**A search for a given minimum optical phonon frequency among crystals of space group Pnnm**

We search 12 crystals of space group Pnnm for a minimum optical phonon frequency of 157 cm⁻¹, within 6 cm⁻¹, using PBEsol calculations in Quantum ESPRESSO, one candidate after another. Earlier calculations give the bulk modulus of each candidate, listed in the table below.

| candidate | bulk modulus (GPa) |
|---|---|
| FeAs2 | 159.88 |
| CdCl2 | 33.47 |
| FeS2 | 173.93 |
| FeTe2 | 112.04 |
| RuP2 | 208.40 |
| CaI2 | 18.77 |
| FeSe2 | 139.36 |
| RuTe2 | 123.79 |
| MgCl2 | 36.91 |
| OsS2 | 191.98 |
| OsP2 | 228.15 |
| RuAs2 | 169.62 |

In earlier results for crystals of space group Pnnm, crystals with a higher bulk modulus mostly show a higher minimum optical phonon frequency. That is the rule used here to select candidates.

First, FeAs2 is calculated, giving 129 cm⁻¹. With the value below the target, OsS2 is chosen for its higher bulk modulus of 191.98 GPa. It yields 129 cm⁻¹. The result is too low, so the search moves to a higher bulk modulus. For OsP2, with 228.15 GPa, the value is 155 cm⁻¹. That is within the tolerance, so this crystal is the answer, found after three runs.